The task was to find which of 12 crystals that contain nickel had a density of 9.60 g/cm³, within 0.30 g/cm³. The density was calculated with LDA in SIESTA for one candidate at a time. The table below gives the mean atomic mass of every candidate, which was known before the search.

<table>
<tr><th>candidate</th><th>structure</th><th>mean atomic mass (u)</th></tr>
<tr><td>CoNiCu2</td><td>P3m1</td><td>61.18</td></tr>
<tr><td>NiAg</td><td>WC type</td><td>83.28</td></tr>
<tr><td>NiPd2Si6</td><td>Immm</td><td>48.89</td></tr>
<tr><td>Ni3Ru</td><td>Pmmn</td><td>69.29</td></tr>
<tr><td>FeCo2Ni2W3</td><td>Cmm2</td><td>105.33</td></tr>
<tr><td>NiPt3Te4</td><td>R3m</td><td>144.29</td></tr>
<tr><td>Ni2Cu5</td><td>C2/m</td><td>62.16</td></tr>
<tr><td>Al7Ni</td><td>I4/mmm</td><td>30.95</td></tr>
<tr><td>NiRh2</td><td>P-3m1</td><td>88.17</td></tr>
<tr><td>Ni3PtSi2Ge2</td><td>Pm</td><td>71.57</td></tr>
<tr><td>TiNi2Sn</td><td>Heusler</td><td>70.99</td></tr>
<tr><td>Ni2Ir5Si2Ge2</td><td>P3m1</td><td>116.36</td></tr>
</table>

Among crystals that contain nickel, a higher mean atomic mass had mostly come with a higher density in earlier results, so this trend was followed when picking candidates.

1. For the first candidate, Ni3Ru, the density was 10.63 g/cm³.
2. To bring the value down, a candidate with a lower mean atomic mass was needed. The choice was CoNiCu2, at 61.18 u, and its result was 9.76 g/cm³.

The result was within the tolerance, so this crystal was the one looked for.